The question is which of 13 crystals of four elements has a bulk modulus of 64 GPa, within 5 GPa. The bulk modulus is calculated for one candidate at a time with PET-OMat-S in UPET. The volume per atom of each candidate, known from earlier calculations, is listed in the table below.

```
candidate	structure	volume per atom (Å³)
LuGaIn2O6	P-6m2	13.19
NaLiZr4O8	F-43m	13.82
Al2In2AsP3	Pmm2	24.11
Mg2Cd2TeSe3	C2	29.98
BaSrHf2O6	P4/mmm	14.50
ZnCu3Se3S	Pm	20.53
Na4Co4As3P	Pmm2	17.36
Zn2Fe3RuGe2	I4mm	12.73
ZnInAsSe	R3m	26.89
ZrHf3CN	Amm2	16.11
Co4Ru2WMo	Amm2	12.45
TiNi2PdSi8	Cmmm	14.85
NbVAg2O6	R3	12.16
```

For crystals of four elements, earlier results indicate that the bulk modulus is mostly lower when the volume per atom is larger. This trend was applied when selecting candidates. The first candidate is ZrHf3CN, for which 175 GPa is obtained. With the result above the target, ZnInAsSe is calculated next, as its volume per atom of 26.89 Å³ is larger. This yields 50 GPa. Following a straight line through the last two results, a volume per atom of about 25.68 Å³ should fit. Al2In2AsP3, with 24.11 Å³, is the nearest remaining and gives 67 GPa. The target of 64 GPa is met within the tolerance, so this crystal is the one that was looked for.